The target is a bulk modulus of 138.6 GPa within 4.0 GPa. Candidates are 9 crystals that contain oxygen, calculated successively with MACE-MPA-0 in MACE 0.3.16.

The volume per atom of each candidate is known from earlier calculations, as listed below.

```
candidate,structure,volume per atom (Å³)
RhIr3O8,Cmmm,11.061
Zn3CdO4,P4/mmm,11.160
HfVIrWO8,Pmmm,11.836
SrCaRu2O6,P4/mmm,12.398
Na4Ta2NbBiO12,I4/mmm,13.239
Ca2Bi2O5,P2_1/c,17.069
Lu3Y3Ta2O14,C2,13.286
NbO,Pm-3m,12.785
La2ScAlO6,P2_1/c,12.294
```

Among crystals that contain oxygen, a larger volume per atom has mostly gone with a lower bulk modulus in earlier results, and this guides the search. The calculation begins with RhIr3O8 and yields 240.3 GPa. To lower the result, the next candidate has a larger volume per atom: Na4Ta2NbBiO12 at 13.239 Å³, yielding 157.8 GPa. From a straight line through the last two points, the target lies at a volume per atom near 13.746 Å³. We calculate Lu3Y3Ta2O14 (13.286 Å³) and obtain 141.0 GPa. The search stops here: this is the crystal sought.